# Searching crystals of space group R3m that contain phosphorus for a given lattice parameter a

We have 9 crystals of space group R3m that contain phosphorus, and we want the one whose lattice parameter a comes to 4.3778 Å, give or take 0.0300 Å. Each candidate gets its own vdW-DF-cx calculation in SIESTA. The table below gives the mean atomic mass of each candidate, which we know in advance.

| candidate | mean atomic mass (u) |
|---|---|
| In5AsP4 | 77.29 |
| SrTiNi2P2 | 52.47 |
| B4SbAs2P | 43.23 |
| Zn2PBr | 60.41 |
| In4SbAs2P | 95.23 |
| GaAlP2 | 39.66 |
| Hg2PI | 139.76 |
| AlAgPCl | 50.32 |
| Al5As4P | 46.56 |

Earlier results for crystals of space group R3m that contain phosphorus show that those with a higher mean atomic mass mostly have a larger lattice parameter a, and we use this to guide the choice.

The first candidate is AlAgPCl, which gives 3.7275 Å.

With the value below the target, Hg2PI is tried next for its higher mean atomic mass of 139.76 u. The result is 4.3737 Å.

That settles it: this is the crystal we were looking for, found after two runs.